## Search over biaxial strain in the (010) plane for the volume per atom of Zn2Sn2AsP3 (C2)

Which biaxial strain in the (010) plane brings the volume per atom of Zn2Sn2AsP3 (C2) to 23.07 Å³, within 0.03 Å³? PET-MAD-S 1.6 calculations in UPET are made at several settings to find out. Runs are available only at -1, 0, +1 and +2 %.

The first run, at 0 %, gives 23.29 Å³.

So far the value was too high. The next setting, -1 %, lies on the side indicated by the fact that stretching a crystal usually gives it more volume. Its result was 23.07 Å³. The target of 23.07 Å³ is met within the tolerance, and the search is complete.